**Crystals that contain selenium: selection by band gap**

Target: band gap of 1.780 eV, tolerance 0.070 eV, among 12 crystals that contain selenium. Band gap is computed per candidate, using PBE in SIESTA 5.4.2. All structures were relaxed with r2SCAN before these calculations.

Available beforehand: mean atomic mass for every candidate.

```
candidate,mean atomic mass (u)
K6ZnSe4 (P6_3mc),56.0
Ge2Sb2Te4Se (Cm),108.7
NaLiSb2Se4 (Pmm2),73.7
CaY2Se4 (spinel),76.3
Rb5NaSe3 (P-62m),76.4
PbSe (rock salt),143.1
Mg3Zn3SeS5 (P3m1),42.4
Cd2HgSeS2 (Cm),94.8
MnGaSe2I (P2/m),81.9
TaNbSe5 (Pmm2),95.5
RbBSe3 (P2_1/c),66.6
Zn2CdSe3 (P3m1),80.0
```

Guide for the selection: in earlier results for crystals that contain selenium, mean atomic masses and band gaps mostly move in opposite directions.

Starting point PbSe, result 0.469 eV. The result is below target, so TaNbSe5, with a lower mean atomic mass of 95.5 u, is next. It gives 0.572 eV. This lies below the target. A crystal with a lower mean atomic mass is tried next: Mg3Zn3SeS5, at 42.4 u. The result is 2.092 eV. Straight-line estimate for mean atomic mass: 53.3 u. Of the remaining crystals, K6ZnSe4 (56.0 u) comes closest. Result 1.817 eV. The result is close enough to 1.780 eV, so this crystal is the one. Search finished.